**Searching crystals that contain magnesium for a given volume per atom**

Task: search 10 crystals that contain magnesium for a volume per atom of 9.64 Å³ within 1.00 Å³, running PBEsol in the unnamed plane-wave code for one candidate at a time. The candidates, with their known mean atomic mass:

```
candidate    structure  mean atomic mass (u)
MgSe          wurtzite                 51.64
MgAl3B8           Fmmm                 15.98
MgCuAgSiSe4        I-4                 67.46
MgNiCu            P3m1                 48.85
NaMg2AlTe4       I-42m                 76.12
MgZnCdCuO4          Pm                 41.20
Sr2MgTeO6        Fm-3m                 42.31
MgAs2O6           C2/m                 30.02
MgAg2GeTe4       I-42m                102.88
MgCdPb2Sb4         I-4                129.77
```

Earlier results for crystals that contain magnesium show mean atomic mass and volume per atom mostly rising together: a higher mean atomic mass, a larger volume per atom. The next candidate is chosen accordingly. First, MgCdPb2Sb4. Its volume per atom comes out as 35.85 Å³. Too high, so the next pick has a lower mean atomic mass: MgZnCdCuO4, 41.20 u, giving 12.62 Å³. A straight line through the last two results puts the target at a mean atomic mass of about 29.84 u. Of the crystals left, MgAs2O6 comes nearest (30.02 u), and it gives 12.46 Å³. This is too high, so a crystal with a lower mean atomic mass comes next: MgAl3B8, with a mean atomic mass of 15.98 u. It gives 8.60 Å³. The results so far and the rule guiding the search place the mean atomic mass of the wanted crystal between 15.98 u and 30.02 u. No untried candidate lies in this range, so the search ends without a match. The closest result was that of MgAl3B8, at 8.60 Å³.